Progress on finding a wanted maximum zone-centre phonon frequency without LO shift among crystals that contain lead

This report follows a search among 11 crystals that contain lead. The target is a maximum zone-centre phonon frequency without LO shift of 119 cm⁻¹ within 20 cm⁻¹, and we calculate each candidate with MACE-MPA-0 in MACE.

Earlier calculations give the bulk modulus for each candidate, as the table lists.

| candidate | bulk modulus (GPa) |
|---|---|
| HgRu4Pb (P-6m2) | 189 |
| Sr2SnPbO6 (Fm-3m) | 129 |
| BeAg2PbSe4 (I-4) | 48 |
| ZnPbCl6 (R-3) | 19 |
| LaTiPb (P6_3/mmc) | 52 |
| Ti2SnPbO6 (Fm-3m) | 183 |
| SnPb4Te2Se3 (R3m) | 41 |
| Hf2SnPbO6 (P4/mmm) | 171 |
| Ba3Zr2PbO9 (P-3m1) | 132 |
| Zr7Pb2O16 (R-3) | 181 |
| MgPb3 (Cu3Au type) | 40 |

Among crystals that contain lead, a higher bulk modulus mostly goes with a higher maximum zone-centre phonon frequency without LO shift, according to earlier results. The search uses this to pick candidates.

The search begins with SnPb4Te2Se3. Its maximum zone-centre phonon frequency without LO shift is 152 cm⁻¹. The result is too high, so we move to a crystal with a lower bulk modulus: MgPb3, with 40 GPa. It gives 112 cm⁻¹. This is the crystal in question, and the search ends after two runs.